Here the search is over 14 crystals of space group C2 for an estimated Vickers hardness of 6.0 GPa, allowing 0.2 GPa. The calculations are done one at a time with PET-OMAD-S in UPET 0.3.1.

Here is the volume per atom for each candidate, taken from earlier calculations:

| candidate | volume per atom (Å³) |
|---|---|
| Al2Ga4AsP2N3 | 15.262 |
| Si8Ge2SnC | 19.360 |
| Ga6SbAs2P3 | 22.202 |
| Al2Ga4As3P2N | 19.389 |
| Al4GaIn5Sb8As2 | 30.302 |
| Si3GeSnC3 | 13.756 |
| In7As2P5 | 26.175 |
| Al4GaInAs2P4 | 21.942 |
| Si8GeSn3 | 23.424 |
| Al2Ga2InSb4As | 28.585 |
| AlIn3Sb2As2 | 29.753 |
| Si8Ge3Sn | 21.640 |
| Al2Ga4As3P3 | 21.448 |
| Al2GaIn3Sb6 | 31.653 |

Among crystals of space group C2, the earlier results show a trend: a larger volume per atom mostly comes with a lower estimated Vickers hardness. This tells us where to look. The first candidate is Si8Ge3Sn, with an estimated Vickers hardness of 6.6 GPa. This is too high. Going to a larger volume per atom leads to Ga6SbAs2P3, at 22.202 Å³, which gives 6.0 GPa. That is within tolerance, so this crystal is the answer to the search.